This search goes through 11 crystals that contain zirconium for a minimum direct gap of 2.8 eV, within 0.1 eV. PBE calculations in CP2K treat one candidate at a time. Below is the formation energy for each candidate, as found in earlier calculations.

| candidate | formation energy (eV/atom) |
|---|---|
| ZrHfPb2O6 (Fm-3m) | -2.5193 |
| Zr3HfO8 (R-3m) | -3.4112 |
| Zr2HfPb3O9 (P4/mmm) | -2.5017 |
| Ba2SrZr3O9 (Pmm2) | -3.2843 |
| ZrHfTiO6 (P3m1) | -3.1947 |
| Ba2ZrTiO6 (Pmm2) | -3.1790 |
| Zr2HfTiO8 (Immm) | -3.3198 |
| ZrHf3Se8 (Pmm2) | -1.0673 |
| KZrAuS3 (Cmcm) | -1.1213 |
| Zr2TiPb3O9 (Amm2) | -2.3788 |
| ZrSnPb2O6 (I4/m) | -1.8838 |

Among crystals that contain zirconium, a higher formation energy has mostly gone with a smaller minimum direct gap in earlier results. The choice follows this trend.

ZrHfPb2O6 comes first. Its minimum direct gap is 2.4 eV. The last result is too low. A lower formation energy points to Ba2ZrTiO6 (-3.1790 eV/atom), which gives 2.7 eV. A match. Search finished after two runs.